The question is at which biaxial strain in the (001) plane the band gap of GeSnN2 (Ima2) reaches 0.79 eV, within 0.01 eV. I answered it with r2SCAN calculations in GPAW 26.7.0. The only settings I can do runs at are -2.25, -1.5, -0.75 and 0 %.

First I tried 0 %. That gives 0.91 eV. With the first run placed at one end of the range of settings and its result too high, all remaining candidates lie on a single side. Among them, −1.5 % comes next, and it gives 0.83 eV.

The straight line through the last two results hits the target around −2.25 %. The closest setting is −2.25 %, and that gives 0.79 eV. With 0.79 eV at −2.25 %, the target of 0.79 eV is met after three runs.

I've put every run from above into the table below, in chronological order.

```
strain (%)  band gap (eV)
0                    0.91
−1.5                 0.83
−2.25                0.79
```